For InF3 (ReO3 type), we need the biaxial strain in the (001) plane at which its mean nearest-neighbour distance comes to 2.0053 Å within 0.0030 Å. We find it with LDA runs in SIESTA. Any run has to use one of -3.6, -2.4, -1.2 and 0 %.

Starting at -2.4 %, the calculation yields 2.0214 Å.

Next comes -3.6 %, chosen because stretching a crystal usually moves its atoms apart and the value so far is too high. This run gives 2.0040 Å.

That is close enough to the target of 2.0053 Å, and the search stops here.

Between the runs, an interpolation puts exactly 2.0053 Å at about -3.51 %.